Choice of pressure for a target lattice parameter c of Zr2SiC (Pmmn)

For Zr2SiC (Pmmn), the pressure giving a lattice parameter c of 7.6226 Å (within 0.0040 Å) is determined by PET-OMat-S calculations in UPET 0.3.1. The available settings are limited to 0, 1.5, 3 and 4.5 GPa.

The first run, at 0 GPa, gives 7.6524 Å. The result so far is too high. The search continues on the side indicated by the fact that pressure usually shortens the lattice parameters, with 1.5 GPa giving 7.6220 Å. The result is within tolerance, which ends the search after two runs.